# Finding the biaxial strain in the (001) plane that gives K3TeF (Pm-3m) the wanted density

We want to find the biaxial strain in the (001) plane at which K3TeF (Pm-3m) has a density of 3.15 g/cm³, within 0.01 g/cm³. The runs are done with PBEsol in GPAW 26.7.0. Keep in mind that calculations are available only at -2.4, -1.2, 0, +1.2 and +2.4 %, so the answer has to be one of these settings.

We start at 0 % and obtain 3.09 g/cm³. So far the result is too low. Recall that stretching a crystal usually lowers its density. Following that, we try -2.4 % next and obtain 3.21 g/cm³. From the last two runs, a linear estimate gives roughly -1.2 %. The closest available choice is -1.2 %, where we find 3.15 g/cm³. That is close enough to the target of 3.15 g/cm³, and the search ends after three runs.